The question was at which strain along [001] under uniaxial stress the mean nearest-neighbour distance of CuAg5Sn2 (Pm) would reach 2.8729 Å, within 0.0020 Å, and we answered it with PBE calculations in VASP 6.6.1. Only the settings -3.6, -2.4, -1.2 and 0 % are admissible for the calculations.

To begin with we ran at 0 %, and the result was 2.9097 Å. At this point the value was too high. We knew that stretching a crystal usually moves its atoms apart, so we moved to −1.2 %, which gave 2.9054 Å. Since the last step had not gone far enough, we went on past it to −2.4 %. That gave 2.8960 Å. The direction was right but the step was too short. The next run, further on at −3.6 %, gave 2.8733 Å. That fell inside the tolerance, and we were done after four runs.